# Matching a wanted longitudinal speed of sound within crystals of space group P-4m2

I looked for a crystal among 12 crystals of space group P-4m2 whose longitudinal speed of sound is 2.964 km/s to within 0.100 km/s, computing one at a time with PET-OMat-S in UPET. Candidates and their known mean atomic mass:

| candidate | mean atomic mass (u) |
|---|---|
| ZnSnN2 | 53.03 |
| Sc2Fe3Ru3C2 | 58.47 |
| HgZnTe2 | 130.29 |
| Al2SbAs | 62.66 |
| B2SbAs | 54.58 |
| BiVO4 | 53.99 |
| MgZnTe2 | 86.22 |
| HgCdSe2 | 117.74 |
| Ni2PCl | 45.95 |
| Co4Ni3Cu | 59.42 |
| SiGe2Sn | 73.01 |
| TiTaAl3Co3 | 60.82 |

For crystals of space group P-4m2, previous calculations show mean atomic mass and longitudinal speed of sound mostly moving in opposite directions: a higher mean atomic mass, a lower longitudinal speed of sound. The choice follows from that.

First candidate Al2SbAs, result 5.099 km/s. Above the target. A higher mean atomic mass is tried with HgZnTe2 (130.29 u), which gives 3.023 km/s. That is the one, so no further candidates need to be checked.